# Setting the strain along [0001] under uniaxial stress for a given uniaxial stress of Ga3As2N (P3m1)

This page records a search for the strain along [0001] under uniaxial stress that gives Ga3As2N (P3m1) a uniaxial stress of 1.38 GPa, within 0.10 GPa. All runs were made with PBE in VASP. Only the settings -1, -0.5, +0.5 and +1 % can be used for the runs.

At -0.5 %, a value of -0.73 GPa is found in the first run. Because more stretching needs more tensile stress, a value that is too low indicates on which side the next setting should lie. The setting +0.5 % was taken and yielded 0.73 GPa. The linear estimate from the last two runs is about +0.95 %. At +1 %, the closest setting available, 1.45 GPa is obtained. The target of 1.38 GPa is reached within the tolerance. No further settings were tried.

For reference, all runs are collected below in the order in which they were made.

```
strain (%),uniaxial stress (GPa)
-0.5,-0.73
0.5,0.73
1,1.45
```